We search among 10 films that contain potassium for one with an electron affinity of 2.4 eV. A difference of 0.1 eV is allowed. Each candidate is calculated in turn with PBE in GPAW 26.7.0. The structures used here come from an earlier relaxation with PBEsol.

We already have the band gap for all candidates from earlier calculations. They are listed below.

| candidate | crystal structure | film | band gap (eV) |
|---|---|---|---|
| K2SiF6(110) | Fm-3m | 8.6 Å | 6.513 |
| KBiS2(110) | P4/mmm | 17.8 Å | 0.152 |
| K2MgH2F2(001) | I4/mmm | 13.3 Å | 3.497 |
| RbKCl2(11-20) | R-3m | 9.0 Å | 4.132 |
| KNaF2(11-20) | R-3m | 8.7 Å | 4.755 |
| KNaSe(110) | half-Heusler | 12.9 Å | 1.855 |
| K3Sb(0001) | P6_3/mmc | 21.4 Å | 0.494 |
| KMgAs(11-20) | P6_3mc | 6.7 Å | 0.716 |
| KCl(001) | rock salt | 6.2 Å | 4.891 |
| KF(001) | rock salt | 21.2 Å | 5.027 |

For films that contain potassium, earlier results link band gap and electron affinity. Where the band gap is larger, the electron affinity is mostly smaller. This helps us pick candidates. We begin with KNaF2(11-20) and obtain 1.0 eV. Too low. We need a smaller band gap, so we take KNaSe(110) (1.855 eV). It gives 2.1 eV. Linear estimate puts the band gap at about 1.064 eV, so KMgAs(11-20) (0.716 eV) is next. It gives 3.0 eV. The search ends here without a match. From the results so far and the rule behind the search, the wanted crystal should have a band gap between 0.716 eV and 1.855 eV. No untried candidate falls in that range. The closest result was that of KNaSe(110), at 2.1 eV.